Finding the biaxial strain in the (001) plane that gives Na2Se (antifluorite) the wanted mean nearest-neighbour distance

To find out which biaxial strain in the (001) plane brought the mean nearest-neighbour distance of Na2Se (antifluorite) to 2.997 Å (within 0.003 Å), I did a series of calculations in VASP 6.6.1 with PBE. I was limited to runs at 0, +1, +2 and +3 %, so no intermediate settings were tried.

At 0 %, the first result was 2.961 Å. The result so far was too low, and stretching a crystal usually moves its atoms apart. That pointed to +1 % as the next setting, which gave 2.974 Å. A linear estimate from the previous two points gave about +2.8 %. I ran the nearest available setting, +3 %, which gave 3.003 Å. Between +1 % and +3 % the result crossed the target, so I picked +2 % in that range. The result was 2.988 Å. The search ended without a match. 2.997 Å lay between the results for the neighbouring settings +2 % and +3 %, yet both missed it by more than the tolerance. I reported +3 %, which gave 3.003 Å, as the closest. Linear interpolation between the two put the target at roughly +2.6 %.